For GaInO3 (P6_3/mmc) I looked for the pressure that gives a band gap of 3.199 eV, accepting a deviation of up to 0.030 eV. The calculations were done with HSE06@PBE in GPAW. Structural relaxation was done separately, with PBEsol, before the calculations reported here. I can run the calculation at 0, 3, 6 and 9 GPa and at no other setting.

A first calculation at 0 GPa yields 3.145 eV.
I began at one end of the available settings. The value was too low, so the only settings left to try were on one side, and I continued with 3 GPa. It gave 3.279 eV.
No setting meets the target. The target of 3.199 eV lies between the results for 0 GPa and 3 GPa, which are neighbours, but neither is within tolerance. The closest is 0 GPa with 3.145 eV. A straight line between the two results reaches 3.199 eV at about 1.2 GPa.